**Finding the strain along [001] under uniaxial stress that gives NiRuSi2 (P2_1) the wanted volume per atom**

We want to find the strain along [001] under uniaxial stress at which NiRuSi2 (P2_1) has a volume per atom of 11.829 Å³, within 0.007 Å³. The runs are done with MACE-MPA-0+D3(BJ) in MACE. Keep in mind that calculations are available only at -1.6, -0.8, 0, +0.8 and +1.6 %, so the answer has to be one of these settings.

The calculation at 0 % comes out at 11.764 Å³. So far the result is too low. Recall that stretching a crystal usually gives it more volume. Following that, we try +1.6 % next and obtain 11.833 Å³. That is close enough to the target of 11.829 Å³, and the search ends after two runs.